This section asks what biaxial strain in the (0001) plane brings the volume per atom of MnO (R-3m) to 10.616 Å³. A tolerance of 0.020 Å³ applies, and the calculations use PBE in the unnamed plane-wave code. Calculations are available only at -3, -2, -1 and 0 %.

The search begins at 0 %, which yields 10.884 Å³. So far the value is too high. The relevant fact is that stretching a crystal usually gives it more volume. Accordingly, -1 % is tried next. Its result is 10.781 Å³. The last two runs define a straight line that meets the target at roughly -2.6 %. The setting -3 % lies closest to this. It gives 10.576 Å³. With the target between the values at -3 % and -1 %, the search moves to -2 %. This run gives 10.679 Å³. The neighbouring settings -3 % and -2 % bracket the target of 10.616 Å³. Neither result lies within the tolerance. The closer of the two is -3 %, with 10.576 Å³. A straight line between the two results reaches the target at about -2.6 %.